We searched for the biaxial strain in the (0001) plane that gave ZrNbCN (R3m) a Fermi velocity of 6.558 ×10⁵ m/s, within 0.010 ×10⁵ m/s. The calculations used PBE in CP2K. The answer had to come from runs at -1, 0, +1 and +2 %. Those were the only settings allowed.

First we tried +1 %. That gave 6.481 ×10⁵ m/s.
This was too low. With one run only, the direction was unknown. A run at −1 % gave 6.629 ×10⁵ m/s.
Fitting a straight line to the last two points gave about 0.0 %. At 0 %, the nearest available setting, the value was 6.564 ×10⁵ m/s.
This was within the tolerance. The search stopped.